# Screening of films that contain cadmium for a given surface energy

Task: find which of 11 films that contain cadmium has a surface energy of 0.32 J/m², within 0.02 J/m². The surface energy is calculated for one candidate at a time with SevenNet-0 in SevenNet. Starting point: mean nearest-neighbour distance per candidate, from earlier calculations.

```
candidate           crystal structure    film  mean nearest-neighbour distance (Å)
CdSnO3(001)                      Pnma   8.3 Å                                2.117
Mg2ZnCdS4(11-20)                 R-3m   5.5 Å                                2.447
MgCdSeS(11-20)                   P3m1   4.2 Å                                2.453
HgCdTe2(110)                   Pmc2_1  11.9 Å                                2.816
MgZnCd3Te5(11-20)                 R3m   9.0 Å                                2.748
MgCd3Te2Se2(11-20)               P3m1   9.0 Å                                2.679
Zn3CdO4(010)                       Cm   6.6 Å                                1.958
CdHgS2(11-20)                    P3m1   6.3 Å                                2.501
CdO(001)                    rock salt   7.1 Å                                2.384
Cd2As2O7(110)                    C2/m  16.4 Å                                1.815
MgCd2C3N6(010)                   C2/m   5.2 Å                                1.474
```

In earlier results for films that contain cadmium, mean nearest-neighbour distances and surface energies mostly moved in opposite directions: a larger mean nearest-neighbour distance, a lower surface energy. This trend guides the selection here.

First candidate: Zn3CdO4(010). Calculated surface energy: 0.71 J/m². Too high. Moving to a larger mean nearest-neighbour distance, CdHgS2(11-20) (2.501 Å) is calculated and yields 0.23 J/m². The last two results, joined by a straight line, point to a mean nearest-neighbour distance of roughly 2.399 Å. Next: CdO(001) (2.384 Å), result 0.53 J/m². A straight line through the last two results puts the target at a mean nearest-neighbour distance of about 2.466 Å. Of the remaining candidates, MgCdSeS(11-20) (2.453 Å) is nearest. It gives 0.31 J/m². This crystal meets the target, and no further candidates need to be checked.